## The share of Al replaced by In that gives NbAl3 (I4/mmm) a chosen lattice parameter a

Runs with PBEsol in the unnamed plane-wave code determine the share of Al replaced by In at which NbAl3 (I4/mmm) has a lattice parameter a of 3.8305 Å, within 0.0010 Å. Runs are possible at 0, 2.08, 3.7 and 6.67 % only.

A first run at 6.67 % returns 3.8430 Å. The first result, from a setting at the end of the range, lies above the target. The remaining settings all lie on one side, and the search picks 3.7 % from them. This run returns 3.8351 Å. By a linear estimate from the last two runs, the target lies at about 2.0 %. At the nearest setting, 2.08 %, the result is 3.8302 Å. This result is close enough to 3.8305 Å, and the search ends after three runs.